Matching a desired formation energy among crystals that contain lanthanum

This search aims to find which of 8 crystals that contain lanthanum reaches a formation energy of -3.27 eV/atom, to within 0.08 eV/atom. The calculations use PBEsol in VASP, one crystal after another.

What earlier calculations tell us about the volume per atom of the candidates is summarised in this table.

| candidate | volume per atom (Å³) |
|---|---|
| LaPO4 (I4_1/amd) | 13.58 |
| LaBi2 (Cmce) | 31.80 |
| La2SnPbS6 (P2_1/c) | 24.45 |
| LaYTaNbO8 (C2) | 12.80 |
| LaSn2BiO6 (R-3) | 16.36 |
| LaTeO (Cmce) | 22.89 |
| LaTaN2O (Fmmm) | 12.92 |
| LaScTaNbO8 (Cm) | 13.26 |

Past results for crystals that contain lanthanum suggest that a larger volume per atom mostly comes with a higher formation energy. The search leans on that tendency when picking candidates.

To start with, LaSn2BiO6 is calculated and gives -1.67 eV/atom. The value lies above the target. A smaller volume per atom is needed, and LaYTaNbO8, with 12.80 Å³, gives -3.30 eV/atom. With that, the target of -3.27 eV/atom is met within the tolerance, and the search has found its crystal after two runs.